At which biaxial strain in the (110) plane does the longitudinal speed of sound of TiSiC2 (P-4m2) reach 8.658 km/s, within 0.009 km/s? Calculations with PBEsol in Quantum ESPRESSO answer the question. Calculations are available only at -2.4, -1.6, -0.8 and 0 %.

The first run, at −0.8 %, gives 8.686 km/s. That is too high. To find out which way the value moves, a second run is made at 0 %, and it gives 8.640 km/s. The settings −0.8 % and 0 % are neighbours, and the target of 8.658 km/s lies between their results, yet neither result falls within the tolerance. The closer of the two is 0 %, with 8.640 km/s. A straight line between the two results would reach the target at about −0.31 %.